# Selecting from crystals that contain yttrium by Debye temperature

Among 12 crystals that contain yttrium, a crystal with a Debye temperature of 446 K, within 10 K, is sought. The candidates are calculated individually with MACE-MPA-0 in MACE.

Values of the mean nearest-neighbour distance, known from earlier calculations, are listed for all candidates below.

| candidate | structure | mean nearest-neighbour distance (Å) |
|---|---|---|
| Y4BiAsO4 | C2/m | 2.46 |
| YRh | CsCl type | 2.98 |
| YInCu2O4 | P-3m1 | 1.95 |
| Y2Mg3P4 | P-43m | 2.65 |
| Y2InSn5 | I4/mmm | 3.32 |
| YScAlN3 | P2/m | 2.22 |
| YScInN3 | P3m1 | 2.34 |
| LuYSi2O7 | C2/c | 1.75 |
| K2Y2S3O | Pm | 2.66 |
| YNbMn2O6 | Cc | 2.03 |
| Y2CuO4 | I4/mmm | 2.13 |
| LuYAl2O6 | Pm | 1.94 |

In earlier results for crystals that contain yttrium, the mean nearest-neighbour distance and the Debye temperature mostly move in opposite directions, so that a larger mean nearest-neighbour distance tends to accompany a lower Debye temperature. This informs the choice of candidate.

1. The first candidate is Y2InSn5, with a Debye temperature of 189 K.
2. The result is too low, so a crystal with a smaller mean nearest-neighbour distance is taken next: Y4BiAsO4, with a mean nearest-neighbour distance of 2.46 Å. It gives 270 K.
3. The value lies below the target. Moving to a smaller mean nearest-neighbour distance, the next choice is LuYAl2O6 (mean nearest-neighbour distance: 1.94 Å), with the result 533 K.
4. A linear estimate places the target at a mean nearest-neighbour distance of about 2.11 Å. The closest remaining choice, Y2CuO4 with 2.13 Å, returns 451 K.

This is the crystal that was sought, and the search ends here.